Our target is a transverse speed of sound of 3.3 km/s, with a tolerance of 0.1 km/s, somewhere among 9 crystals that contain aluminium. We calculate the candidates one by one with PET-OMat-S in UPET 0.3.1. Earlier calculations have already provided the mean nearest-neighbour distance of these candidates. They are listed here.

```
candidate      structure  mean nearest-neighbour distance (Å)
AlGa2P2N           I-4m2                                 2.21
Al4SbAs3            Amm2                                 2.51
Al2GaInSb4            P1                                 2.72
Al5InAs4P2          Pmm2                                 2.46
Al2CoAg          Heusler                                 2.63
AlGa2In3Te4S4         Pm                                 2.59
Mn2AlSb             P2_1                                 2.56
AlCo2Ni             C2/m                                 2.46
Al3CuAs2S2         P-4m2                                 2.38
```

To choose the next candidate, the workflow relies on earlier results for crystals that contain aluminium: in these, a larger mean nearest-neighbour distance mostly comes with a lower transverse speed of sound. First up is AlGa2In3Te4S4, with a result of 1.1 km/s. Since the value is too low, we pick Al3CuAs2S2, whose mean nearest-neighbour distance is smaller at 2.38 Å. The calculation gives 3.3 km/s. This crystal therefore meets the target of 3.3 km/s, and the search is complete after two runs.